### Finding the pressure that gives AlCo (CsCl type) a chosen Drude plasma energy

Using PBEsol in the unnamed plane-wave code, we search for the pressure at which the Drude plasma energy of AlCo (CsCl type) comes to 4.08 eV, allowing a deviation of 0.01 eV. The setting must come from the list 0, 5, 10 and 15 GPa, as these are the only values at which a run is possible.

The first run, at 10 GPa, gives 4.15 eV.

The value exceeds the target, and one point alone gives no direction. We therefore run at 0 GPa and find 4.02 eV.

A straight line through the last two runs reaches the target at about 4.6 GPa. The nearest available setting is 5 GPa, and it gives 4.08 eV.

The result is close enough to the target of 4.08 eV, so no further run is needed.